The search covers 11 crystals with the rock-salt structure, and ends when a candidate with a density of 6.677 g/cm³, within 0.200 g/cm³, is found. Each TPSS calculation is done in VASP 6.6.1.

The mean atomic mass of each candidate is already known and is listed below.

```
candidate,mean atomic mass (u)
PbS,120
CdSe,96
GaP,50
CdS,72
LiI,67
TaGe,127
LiH,4
NaI,75
SnSe,99
ErP,99
YP,60
```

Among crystals with the rock-salt structure, a higher mean atomic mass has mostly gone with a higher density in earlier results. The search uses this to pick the next candidate.

The first candidate is YP, with a density of 4.365 g/cm³. The value is below the target. The next candidate has a higher mean atomic mass: CdSe, at 96 u, which gives 6.803 g/cm³. That matches the target of 6.677 g/cm³, and the search stops after two runs.